The question here is which of 15 crystals of space group R-3m reaches a volume per atom of 13.27 Å³, within 0.60 Å³. Candidates are calculated one after the other with PET-OMat-S, using UPET 0.3.1. The following table shows the mean atomic mass of all candidates, known in advance.

| candidate | mean atomic mass (u) |
|---|---|
| Ge5Se3S2 | 66.4 |
| Ni3Sn | 73.7 |
| BaCu4As2 | 77.3 |
| NbCrN2 | 43.2 |
| Pb2Se3S | 113.9 |
| CdGeN2 | 53.3 |
| CdSnSeS | 85.5 |
| Co3RuSi8 | 41.9 |
| Sc7GaN8 | 31.0 |
| B | 10.8 |
| Ga2AsP | 61.3 |
| CoNi2RuSi8 | 41.8 |
| CuPt | 129.3 |
| Ta2Re3 | 184.1 |
| Zn2SbBr | 83.1 |

The choice of candidates is guided by earlier results for crystals of space group R-3m. In these, a higher mean atomic mass has mostly come with a larger volume per atom.

The search begins with CdSnSeS, which gives 24.41 Å³. The last result is too high, so a crystal with a lower mean atomic mass is next: Sc7GaN8, whose mean atomic mass is 31.0 u. It gives 11.31 Å³. A linear estimate from the last two results places the target near a mean atomic mass of 39.2 u. The closest remaining candidate is CoNi2RuSi8, at 41.8 u. It gives 13.64 Å³. It matches the target of 13.27 Å³, so the search ends here.